# Finding the pressure that sets the lattice parameter c of Cs3I2Br (C2/m)

Target: a lattice parameter c of 10.51 Å for Cs3I2Br (C2/m), within 0.04 Å. Setting: pressure. Method: PET-OMAD-S in UPET 0.3.1. Calculations are available only at 0, 1.5, 3 and 6 GPa.

At 0 GPa, the result is 10.84 Å.

The current result is too high. It is known that pressure usually shortens the lattice parameters. The search therefore moves to 3 GPa, which gives 10.29 Å.

The last two runs suggest, by a straight line, about 1.8 GPa. The closest setting we can use is 1.5 GPa. It yields 10.51 Å.

The target is reached within the tolerance. In total, three runs were made.